There are 11 candidates, all of them crystals of space group P4/mmm that contain oxygen. We want one with a Debye temperature of 582.97 K, accurate to 7.00 K. The calculations use PBEsol, run in CP2K.

Earlier calculations provide one number per candidate, the volume per atom. The table shows them.

| candidate | volume per atom (Å³) |
|---|---|
| TaPbNO2 | 13.3 |
| KLaHf2O6 | 13.5 |
| MgZnO2 | 9.8 |
| Sr2TiPbO6 | 13.8 |
| Ba2ZrSnO6 | 14.8 |
| BaTaNO2 | 13.7 |
| KLaTi2O6 | 11.9 |
| Ba2NbGaO6 | 13.4 |
| BaTaAsO2 | 17.9 |
| BaTaPO2 | 17.0 |
| CaTaNO2 | 12.6 |

For crystals of space group P4/mmm that contain oxygen, earlier results link the volume per atom to the Debye temperature. A larger volume per atom mostly comes with a lower Debye temperature. The search follows this trend. The first candidate is Sr2TiPbO6. Its Debye temperature comes out as 493.42 K. We are below the target. We therefore move to a smaller volume per atom. The candidate KLaTi2O6 has 11.9 Å³ and gives 578.73 K. That is close enough to 582.97 K. This crystal is our answer.